Setting the strain along [001] under uniaxial stress to reach a chosen volume per atom in Ga3InSbAs3 (Cm)

For Ga3InSbAs3 (Cm), we search for the strain along [001] under uniaxial stress that brings the volume per atom to 25.68 Å³. A result within 0.03 Å³ counts as a match. The method is r2SCAN, and the program is VASP. Only the following settings are possible for the runs: 0, +1.5, +3 and +4.5 %.

At +1.5 %, the first run gives 25.89 Å³.

It is known that stretching a crystal usually gives it more volume. The current value is too high, so the next setting was 0 %. This run gave 25.69 Å³. This is within the tolerance, and the search is finished.